## Searching crystals that contain molybdenum for a given formation energy

The search covers 12 crystals that contain molybdenum. Target: a formation energy of −0.866 eV/atom, within 0.040 eV/atom. Each candidate is calculated in turn, with r2SCAN in the unnamed code. Earlier calculations supply the mean nearest-neighbour distance for each candidate. The table below gives them.

| candidate | mean nearest-neighbour distance (Å) |
|---|---|
| HfNbMo2N4 (P3m1) | 2.1692 |
| TiRu2MoN4 (P3m1) | 2.0387 |
| TiMo (P2_1/m) | 2.6539 |
| Ti8Mo4CN3 (P-3m1) | 2.2793 |
| CuMo3 (Cu3Au type) | 2.7399 |
| Cr2W3MoN6 (R3) | 2.1105 |
| Ru3Mo (P-6m2) | 2.6652 |
| MoP (P6_3/mmc) | 2.4503 |
| TaCo6Mo (P-6m2) | 2.4588 |
| Nb2MoO8 (Cmm2) | 1.8391 |
| VMo4Si2Ge (I4/mcm) | 2.5173 |
| V2Mo2Si7Ge (Cm) | 2.5694 |

Earlier results cover crystals that contain molybdenum. In these, the formation energy is mostly higher where the mean nearest-neighbour distance is larger. The search uses this as a guide. Ti8Mo4CN3 is calculated first. It gives −0.813 eV/atom. That is too high. The next candidate has a smaller mean nearest-neighbour distance: HfNbMo2N4, at 2.1692 Å. It gives −0.863 eV/atom. This is the crystal sought. The search ends.